**Finding the strain along [010] under uniaxial stress that gives AlGaIn2SbAs3 (Pmm2) the wanted density**

I want to know at which strain along [010] under uniaxial stress the density of AlGaIn2SbAs3 (Pmm2) comes to 5.161 g/cm³, within 0.005 g/cm³. To find out, I run PET-OMAD-S calculations in UPET. For this question, I am limited to -2, -1, 0, +1 and +2 %.

I start with a run at -2 % and obtain 5.253 g/cm³. My result is too high at this point. Since stretching a crystal usually lowers its density, the next setting should be -1 %. It gives 5.229 g/cm³. From the last two runs, a straight line suggests about +1.8 %. I take +2 %, the nearest available setting, which gives 5.160 g/cm³. That meets the tolerance, and the search is complete.